A crystal with a density of 7.029 g/cm³, within a tolerance of 0.200 g/cm³, is sought among 11 crystals of space group R3m that contain oxygen. Calculations are performed one crystal at a time, with PBEsol in VASP 6.6.1.

For guidance, the mean atomic mass of every candidate, known in advance, is tabulated below.

| candidate | mean atomic mass (u) |
|---|---|
| ScFeO3 | 29.76 |
| Rb2IBrO6 | 47.37 |
| LuScO3 | 53.58 |
| Mg3ScGaO6 | 25.78 |
| LuAlO3 | 49.99 |
| Sr3VMnO8 | 38.21 |
| CoHgO2 | 72.88 |
| Sc3PO7 | 25.26 |
| In2O3 | 55.53 |
| HfNbPb2O6 | 78.18 |
| HfSnPb2O6 | 80.76 |

For crystals of space group R3m that contain oxygen, earlier results indicate that the density is mostly higher where the mean atomic mass is higher. The candidates are chosen on this basis.

Rb2IBrO6 was calculated first and yielded 4.406 g/cm³. As the last result is too low, CoHgO2, with a higher mean atomic mass (72.88 u), was calculated next and gave 8.916 g/cm³. As the last result is too high, In2O3, with a lower mean atomic mass (55.53 u), was calculated next and gave 6.852 g/cm³. The value falls within the tolerance, so the search was stopped at this crystal.